The goal is a crystal with a band gap of 0.9 eV, within 0.1 eV. The candidates are 10 crystals that contain yttrium. We compute them one after another with r2SCAN in the unnamed code. Known values of the formation energy, from earlier calculations, are listed for each candidate in the table.

| candidate | formation energy (eV/atom) |
|---|---|
| Y2Al5In (I4/mmm) | −0.4339 |
| YSc2N3 (Immm) | −2.0627 |
| Y3Sc2InN6 (C2/m) | −1.6446 |
| YScSiGeO7 (P1) | −3.1410 |
| YNiBC (P4/nmm) | −0.6427 |
| Y2BiSb3Br2O8 (I4mm) | −2.1856 |
| YGa3N4 (Cm) | −0.7648 |
| Y2ScAl2In3N8 (Cmm2) | −0.9012 |
| Y2ScInN4 (R-3m) | −1.4872 |
| LuYP4C4 (P4/m) | 0.2787 |

The choice of candidates follows a trend in earlier results for crystals that contain yttrium. There, a higher formation energy mostly comes with a smaller band gap. Our first candidate, Y2ScInN4, yields 1.2 eV. Since the value is above the target, we try Y2ScAl2In3N8, with a higher formation energy of −0.9012 eV/atom. This gives 0.9 eV. This lies within the tolerance, so this crystal is the one looked for.